This search looks for the share of O replaced by S at which the lattice parameter a of HfSnO4 (P-42_1m) equals 5.22 Å within 0.06 Å. Each run is a SevenNet-l3i5 calculation in SevenNet. Calculations can be run at 0, 25, 62.5, 75 and 100 %, but not at values in between or beyond these.

The first run, at 75 %, gives 5.99 Å. The value is above the target. With a single run I cannot tell which direction lowers it, so I try 100 % next and get 6.06 Å. The last change made things worse, so I switch to 25 % on the opposite side. The result is 5.26 Å. The search is complete after three runs, as the result falls within the tolerance.